To answer at which biaxial strain in the (0001) plane the density of FeCo3S8 (R-3) reaches 5.076 g/cm³ within 0.010 g/cm³, runs with PET-OMat-S in UPET are carried out. Only the settings -2, -1, 0, +1 and +2 % were available for the runs.

With 0 % as the first setting, the result is 4.930 g/cm³. It is known that stretching a crystal usually lowers its density. With the present value too low, the next run therefore uses -1 %, which yields 4.999 g/cm³. Linear estimation from the last two runs gives about -2.1 %. Of the available settings, -2 % lies nearest, and it yields 5.072 g/cm³. The tolerance is satisfied at this point, which concludes the search.